# Screening crystals that contain bismuth for a given formation energy

Question: which of 13 crystals that contain bismuth reaches a formation energy of −2.83 eV/atom, within 0.10 eV/atom? Candidates are taken one by one and calculated with r2SCAN in GPAW 26.7.0.

Each candidate's mean atomic mass is known beforehand:

\begin{tabular}{lrr}
\hline
candidate & structure & mean atomic mass (u) \\
\hline
NaBiTe2 & Fdd2 & 122 \\
KSrNbBiO6 & F-43m & 52 \\
Bi4Se4IBr3 & Pm & 127 \\
PdBi & NiAs type & 158 \\
Si3Bi5 & Pm-3m & 141 \\
Zn2BiBr & R-3m & 105 \\
B2BiAs & P-4m2 & 76 \\
NaBiTe2 & R-3m & 122 \\
BiO2 & I4\_1/amd & 80 \\
CdSnBiSb & I2\_12\_12\_1 & 140 \\
AgBi3 & Cmmm & 184 \\
LaAl2BiO6 & P4/nbm & 50 \\
Ga6Bi5Sb & Pmm2 & 132 \\
\hline
\end{tabular}

Among crystals that contain bismuth, a higher mean atomic mass has mostly gone with a higher formation energy in earlier results. The search uses this to pick candidates.

First calculated: BiO2, giving −0.97 eV/atom.

Above the target. Next is KSrNbBiO6, with a mean atomic mass of 52 u, which is lower. The calculation gives −2.31 eV/atom.

That is above the target, so the next candidate has a lower mean atomic mass: LaAl2BiO6, at 50 u. It gives −2.89 eV/atom.

The result is within the tolerance. This is the crystal we were searching for.